**Solution: tuning the volume per atom of MgO (Pm-3n) through the biaxial strain in the (001) plane**

Question: for which biaxial strain in the (001) plane is the volume per atom of MgO (Pm-3n) equal to 13.990 Å³, within 0.030 Å³? I settle it with calculations at the PET-OMAD-S level in UPET 0.3.1. The settings available to me are -3, -2, -1 and 0 %, and nothing in between.

I start at -1 %, which gives 14.393 Å³.

-3 % is the next setting I try, because the value is too high and stretching a crystal usually gives it more volume. It yields 13.994 Å³.

That is within tolerance: -3 % gives 13.994 Å³. I made two runs to get here.